# Solution: choosing the strain along [010] under uniaxial stress that gives Si2GeN4 (Pm) its wanted band gap

Problem: at which strain along [010] under uniaxial stress does the band gap of Si2GeN4 (Pm) reach 3.349 eV, within 0.008 eV? Calculations with PBE in GPAW answer this. Only the following settings are available: 0, +0.5, +1 and +1.5 %.

Starting at 0 %, the result is 3.522 eV. At the outermost setting the value was already too high. The remaining settings therefore all lie on one side, and +0.5 % comes next, giving 3.469 eV. Next comes +1.5 %, the available setting nearest to +1.63 %, where a straight line through the last two runs reaches the target. It gives 3.352 eV. That result is close enough to the target of 3.349 eV, and the search stops after three runs.